# Candidate search by maximum zone-centre phonon frequency without LO shift across crystals of space group P6_3mc

Target: a maximum zone-centre phonon frequency without LO shift of 235.71 cm⁻¹, within 20.00 cm⁻¹, among 13 crystals of space group P6_3mc. Each candidate is calculated in turn with PET-MAD-S 1.6 in UPET. The table below lists the volume per atom of each candidate, taken from earlier calculations.

| candidate | volume per atom (Å³) |
|---|---|
| ZnHgS2 | 22.67 |
| CaGa2GeTe | 26.20 |
| NaCdP | 25.26 |
| TiNbAlC | 14.11 |
| TaGeC2 | 13.24 |
| ZnPbSe2 | 30.24 |
| Ti2VSiC2 | 11.47 |
| Al5PC3 | 13.23 |
| MgZnSe2 | 24.53 |
| WMo3N4 | 10.05 |
| ZnTe | 28.52 |
| LuPdGe | 18.57 |
| BeAgSb | 19.93 |

Guided by earlier results for crystals of space group P6_3mc, where a larger volume per atom mostly came with a lower maximum zone-centre phonon frequency without LO shift, the search picks candidates accordingly. First up is TaGeC2, at 701.13 cm⁻¹. The value is above target. A larger volume per atom should help, so CaGa2GeTe (volume per atom 26.20 Å³) was run next and gives 240.46 cm⁻¹. CaGa2GeTe meets the target with 240.46 cm⁻¹, after two runs.